A crystal with an electron affinity of 3.554 eV, within 0.070 eV, was searched for among 10 films with (110) faces. To this end, the electron affinity was computed with GPAW, using revPBE, for one candidate at a time. The atomic positions and cell parameters had been optimized with PBEsol before these calculations were performed.

Earlier calculations provide the band gap for every candidate. These values are given below.

| candidate | crystal structure | film | band gap (eV) |
|---|---|---|---|
| NiS2(110) | Pa-3 | 3.9 Å | 0.17 |
| Cd2Ge2BiAs3(110) | – | 8 Å, Bi at the surface | 0.37 |
| Zn2SeO(110) | – | 8 Å, O at the surface | 0.64 |
| PbSe(110) | rock salt | 4.3 Å | 1.59 |
| WSnTe2S2(110) | Imm2 | 5.4 Å | 0.54 |
| GaP(110) | zinc blende | 9.6 Å | 1.04 |
| CsCl(110) | CsCl type | 8.6 Å | 4.34 |
| CdGeAs2(110) | – | 8 Å, As at the surface | 0.61 |
| Zn2TeSe(110) | – | 8 Å, Te at the surface | 1.81 |
| ZrO2(110) | I4_1/amd | 8.5 Å | 3.45 |

The choice of the next candidate was based on earlier results for films with (110) faces, according to which a larger band gap is mostly accompanied by a smaller electron affinity.

The search was started with WSnTe2S2(110), giving 4.463 eV. Since the value exceeded the target, PbSe(110), with a larger band gap of 1.59 eV, was calculated next, yielding 2.899 eV. Fitting a straight line to the last two results pointed to a band gap of about 1.15 eV. Next was GaP(110), with 1.04 eV, the nearest available. Result: 4.178 eV. The search was ended without a match after three runs. From the results obtained and the rule used to guide the search, the wanted crystal would be expected to have a band gap between 1.04 eV and 1.59 eV, but none of the untried candidates falls within this interval. The closest value was found for GaP(110), at 4.178 eV.